### Target Debye temperature among crystals of four elements

Target: Debye temperature of 491.96 K (tolerance 20.00 K). Candidates: 9 crystals of four elements. Method: r2SCAN, VASP, one candidate per run.

For each candidate, the volume per atom from earlier calculations is listed below.

```
candidate  structure  volume per atom (Å³)
Ti2SiGeO8      I-4m2                 10.11
AlCdPS           R3m                 22.48
BaZr2PbO6     P4/mmm                 14.65
InCdPS           R3m                 25.62
BeAg2GeS4      I-42m                 19.73
Pb3TeSeS        P3m1                 30.18
YScAlN3         P3m1                 11.42
K2TaNbO6      P4/mmm                 12.92
Ba6GeSnO2      Fm-3m                 31.88
```

The choice of the next candidate follows a trend seen in earlier results for crystals of four elements: a larger volume per atom mostly comes with a lower Debye temperature. The search starts with YScAlN3, which gives 731.84 K. The result exceeds the target. The next choice, BeAg2GeS4, has a larger volume per atom of 19.73 Å³ and gives 299.32 K. Fitting a straight line to the last two points gives a volume per atom of about 16.03 Å³. BaZr2PbO6, at 14.65 Å³, is the nearest match left. It yields 485.40 K. The crystal sought has been found, after three runs.